# A target formation energy among crystals of the NiAs type

Which of 9 crystals of the NiAs type has a formation energy of -1.280 eV/atom, within 0.050 eV/atom? We calculate the formation energy for one candidate at a time, using optB88-vdW in CP2K. Each candidate comes with a known mean atomic mass, as listed here.

```
candidate	mean atomic mass (u)
MoN	55
AuSi	113
PdGe	90
PdTe	117
MoC	54
TcN	56
AuBi	203
TaN	97
NbN	53
```

We can make use of earlier results for crystals of the NiAs type. In those, the mean atomic mass and the formation energy mostly rise together, so a higher mean atomic mass points to a higher formation energy. We start the search with AuBi and obtain 0.001 eV/atom. That is too high, so next we pick a crystal with a lower mean atomic mass: PdGe, at 90 u. It gives -0.304 eV/atom. Too high. To bring the value down, we move to a lower mean atomic mass. The next candidate is NbN with 53 u, and it gives -1.259 eV/atom. The result lies within the tolerance, so we have found the crystal we wanted after three runs.